## Determination of the pressure that yields a target volume per atom in Si7SnC8 (Cm)

This study seeks the pressure that brings the volume per atom of Si7SnC8 (Cm) to 10.542 Å³, within 0.020 Å³, by means of r2SCAN calculations with VASP 6.6.1. The set of settings at which runs were possible comprises 0, 3, 6 and 9 GPa and no others.

We begin at 0 GPa, which gives 10.971 Å³. The value obtained so far is too high. Since pressure lowers the volume per atom, the next run used 6 GPa, which gave 10.681 Å³. The straight line through the preceding two runs meets the target at roughly 8.9 GPa. At the nearest available setting, 9 GPa, the result is 10.549 Å³. The result agrees with the target of 10.542 Å³ within the tolerance, which concludes the search.

For reference, the complete sequence of runs is given in the following table.

<table>
<tr><th>pressure (GPa)</th><th>volume per atom (Å³)</th></tr>
<tr><td>0</td><td>10.971</td></tr>
<tr><td>6</td><td>10.681</td></tr>
<tr><td>9</td><td>10.549</td></tr>
</table>